**Band gap of MoTe2 (P6_3/mmc) as a function of pressure**

We want the pressure at which MoTe2 (P6_3/mmc) has a band gap of 1.044 eV, give or take 0.006 eV. I used HSE06@PBE in GPAW 26.7.0 to find it. Before these calculations, the structures were relaxed with rev-vdW-DF2. Any run would have to use one of 0, 0.5, 1 and 1.5 GPa.

I started at 1.5 GPa. That gives 0.973 eV. Since the first run already used a setting at the end of the range, there was nowhere to go but back. Its value had been too low. I moved to 1 GPa. That run gives 1.008 eV.

Drawing a straight line through the last two points puts the target near 0.49 GPa. The nearest setting I can use is 0.5 GPa. It gives 1.047 eV. That result meets the target within the tolerance. No further runs are needed.